Lattice parameter b of HfSnSe2S2 (single layer) as a function of share of Hf replaced by Zr

The question addressed here is at which share of Hf replaced by Zr the lattice parameter b of HfSnSe2S2 (single layer) comes to 6.609 Å within 0.004 Å. Calculations with PBE in GPAW provide the answer. Calculations are available only at the settings 0, 25, 50, 75 and 100 %.

The first run, at 0 %, gives 6.581 Å. The value from the first run, made at the end of the available range, is too low. The search accordingly moves to the settings that remain on one side, beginning with 50 %, which gives 6.600 Å. A straight line through the last two runs reaches the target at about 74 %. The nearest available setting is 75 %, which gives 6.621 Å. Between the neighbouring settings 50 % and 75 % the result passes the target of 6.609 Å, yet neither value is within the tolerance. The best available approximation is 50 %, which gives 6.600 Å. Linear interpolation places the target at roughly 61 %.

All runs described above appear in the table below, in the order of their execution.

| share replaced (%) | b (Å) |
|---|---|
| 0 | 6.581 |
| 50 | 6.600 |
| 75 | 6.621 |